# Adjusting biaxial strain in the (001) plane to reach a target band gap for TaNbO5 (P2_1/m)

Using PBEsol in VASP 6.6.1, I search for the biaxial strain in the (001) plane that gives TaNbO5 (P2_1/m) a band gap of 1.64 eV, with a tolerance of 0.02 eV. The workflow only runs at a fixed set of settings, so I can choose among -4.5, -3, -1.5 and 0 % and no other values.

I start at 0 %, which gives 2.08 eV.

Because the first run, at the end of the range, gave a value that was too high, I could only move in one direction. I chose −3 % and obtained 1.70 eV.

The last step went the right way but not far enough, so I run further on at −4.5 %. It gives 1.63 eV.

The value is within the tolerance, which completes the search in three runs.

Between the runs, the value would pass exactly 1.64 eV near −4.29 %.